To find the biaxial strain in the (0001) plane for which the minimum direct gap of WTeSe (P-6m2) equals 0.584 eV within 0.010 eV, we run a series of LDA calculations in Quantum ESPRESSO. The crystal structures had been relaxed beforehand with rev-vdW-DF2. We can run calculations at -1, -0.5, 0, +0.5 and +1 %, and at no other settings.

A first calculation at 0 % yields 0.649 eV. The value is above the target. One run alone cannot tell us the direction, so we try -1 % next and obtain 0.777 eV.

A straight line through the last two runs reaches the target at about +0.51 %. The nearest available setting is +0.5 %, which gives 0.591 eV. Since this lies within the tolerance, no further runs are needed.